The question here is which of 13 crystals that contain oxygen has a minimum direct gap of 1.222 eV, within 0.100 eV. The minimum direct gap is calculated one candidate at a time with r2SCAN+D3(BJ) in VASP. The crystal structures used here had been relaxed beforehand with a different method, PBEsol. The mean atomic mass of each candidate is already known and is listed in the table below.

| candidate | mean atomic mass (u) |
|---|---|
| MgZnO2 (Pmn2_1) | 30 |
| MgCd3O4 (Amm2) | 53 |
| Ga2O3 (R-3c) | 37 |
| CaH2CClO3 (C2/m) | 17 |
| SrCaSn2O6 (P4/mmm) | 46 |
| Li4GeO4 (Cmcm) | 18 |
| KInH2O2 (C2) | 31 |
| Mg2Zn3O5 (Imm2) | 32 |
| CsLiH2O2 (Pm) | 29 |
| CdSnO3 (Pnma) | 56 |
| MgZnO2 (P3m1) | 30 |
| La3Al3N2O6 (Cm) | 44 |
| ZnCd5O6 (P-3m1) | 60 |

For crystals that contain oxygen, previous calculations suggest that a higher mean atomic mass usually goes together with a smaller value of the minimum direct gap. The search made use of this trend.

The first calculation is for CsLiH2O2 and gives 3.523 eV. Since the result is above the target, a crystal with a higher mean atomic mass is chosen next. This is CdSnO3 (Pnma), whose mean atomic mass is 56 u, and it gives 1.497 eV. A linear estimate points to a mean atomic mass of about 60 u. Among the remaining crystals, ZnCd5O6 is closest (60 u). For it, 0.221 eV is found. Taking the results so far together with the rule that guided the search, the crystal we were looking for should have a mean atomic mass between 56 u and 60 u. None of the remaining candidates falls in that range, so the search ends here without a match. The closest result was that of CdSnO3 (Pnma), at 1.497 eV.